This entry searches for the strain along [111] under uniaxial stress at which Cu (fcc) has a density of 8.842 g/cm³, within 0.007 g/cm³. All runs use EAM in LAMMPS. Runs are available only at 0, +1, +2 and +3 %.

First run: +3 %, giving 8.798 g/cm³. The value is too low, and stretching a crystal usually lowers its density. So +1 % comes next. It gives 8.892 g/cm³.

A linear estimate from the last two runs puts the target at about +2.1 %. The next run is at +2 %, the nearest setting. Result: 8.846 g/cm³. The run at +2 % gives 8.846 g/cm³, which meets the target. Total: three runs.